Which of 13 crystals of space group R-3 has a volume per atom of 9.5 Å³, within 0.2 Å³? The candidates were calculated one at a time with SCAN in VASP to answer this. The following table gives the known mean atomic mass of each candidate.

| candidate | mean atomic mass (u) |
|---|---|
| VAgO3 | 41.4 |
| VAuO3 | 59.2 |
| CrIn6O12 | 49.1 |
| CaPtB2O6 | 35.3 |
| Ba2LaIrO6 | 70.2 |
| VCuO3 | 32.5 |
| Ba2LaTaO6 | 69.1 |
| LaScB2O6 | 30.1 |
| LiVO3 | 21.2 |
| La2ScAlO6 | 44.6 |
| LiNbO3 | 29.6 |
| Li2SbAsO6 | 30.7 |
| In6MoO12 | 51.4 |

Since earlier results for crystals of space group R-3 mostly pair a higher mean atomic mass with a larger volume per atom, candidates were chosen with this in mind.

The first candidate is Ba2LaIrO6, whose volume per atom comes out as 15.7 Å³.

To bring the value down, the search moves to a lower mean atomic mass and takes LiVO3 (21.2 u), which gives 9.6 Å³.

This is the crystal that was sought, and the search ends here.